# A search over strain along [0001] under uniaxial stress for a chosen transverse strain of ZrTaNb2N4 (P-6m2)

To find the strain along [0001] under uniaxial stress at which ZrTaNb2N4 (P-6m2) had a transverse strain of 0.3 %, within 0.1 %, a series of PET-MAD-S 1.6 calculations was run in UPET 0.3.1. Only the settings -3, -1.5, +1.5 and +3 % were available for the runs.

The first run, at -3 %, gave 0.5 %. The result up to this point had been too high. As a crystal that is stretched in one direction usually shrinks across it, +1.5 % lay on the side that should correct this, and it gave -0.2 %. A straight line through the last two runs reached the target at about -1.7 %. The nearest available setting was -1.5 %, which gave 0.2 %. This was within the tolerance, and the search ended there.

The runs were recorded as follows, listed in the order of execution.

```
strain (%)  transverse strain (%)
-3                            0.5
1.5                          -0.2
-1.5                          0.2
```